# Ta (bcc): finding the biaxial strain in the (001) plane that gives the wanted basal-plane product of resistivity and mean free path

Question: at which biaxial strain in the (001) plane does the basal-plane product of resistivity and mean free path of Ta (bcc) reach 4.207 ×10⁻¹⁶ Ω m², within 0.010 ×10⁻¹⁶ Ω m²? Calculations with PBE in VASP 6.6.1 are used to find out. The available settings are -1, -0.5, +0.5 and +1 %, and no others can be run.

Run 1, at +0.5 %, yields 4.356 ×10⁻¹⁶ Ω m². Since the value is too high and the trend is unknown, a test run follows at −0.5 %: 4.226 ×10⁻¹⁶ Ω m². Moving further in the same direction, to −1 %, gives 4.202 ×10⁻¹⁶ Ω m². Target reached, and the search ends after three runs. Interpolation between the runs puts exactly 4.207 ×10⁻¹⁶ Ω m² at about −0.896 %.

Each run from the steps above appears here in sequence.

```
strain (%)  basal-plane product of resistivity and mean free path (×10⁻¹⁶ Ω m²)
0.5                                                                       4.356
−0.5                                                                      4.226
−1                                                                        4.202
```